Out of 17 crystals that contain titanium, we wanted the one whose longitudinal speed of sound is 2.15 km/s, give or take 0.20 km/s. Each candidate was calculated in turn with MACE-MPA-0, using MACE. Previous calculations provide the volume per atom of all candidates, as follows:

| candidate | volume per atom (Å³) |
|---|---|
| TiSiO4 (I4_1md) | 9.31 |
| TiCoCuPt (Pmmm) | 13.27 |
| HfTi2N3 (P-3m1) | 10.32 |
| HfTi2Si3O12 (P1) | 16.97 |
| TiNbCo4 (F-43m) | 12.66 |
| TiTaSi2 (R-3m) | 16.32 |
| TiNbVN3 (P3m1) | 9.65 |
| TiVC (P3m1) | 11.93 |
| TiTaGe2 (Immm) | 16.51 |
| TiFeP (half-Heusler) | 13.74 |
| TiVSi4 (P2/c) | 13.22 |
| Ti2CrCN2 (P3m1) | 9.10 |
| HfTiS4 (Cmmm) | 21.10 |
| HfTiCrN3 (Imm2) | 10.01 |
| Cs2TiCl6 (Fm-3m) | 33.06 |
| Sr3HfTi2O9 (P-3m1) | 12.89 |
| Ti5C2N3 (R-3m) | 9.83 |

For crystals that contain titanium, earlier results suggest a trend: the volume per atom and the longitudinal speed of sound tend to move in opposite directions, so those with a larger volume per atom mostly have a lower longitudinal speed of sound. This guides which one to pick. I started with Ti5C2N3, which gives 10.22 km/s. That is too high, so the next candidate should have a larger volume per atom: Cs2TiCl6, with a volume per atom of 33.06 Å³. It gives 2.09 km/s. This is close enough to the target of 2.15 km/s, so the search ends here, after two runs.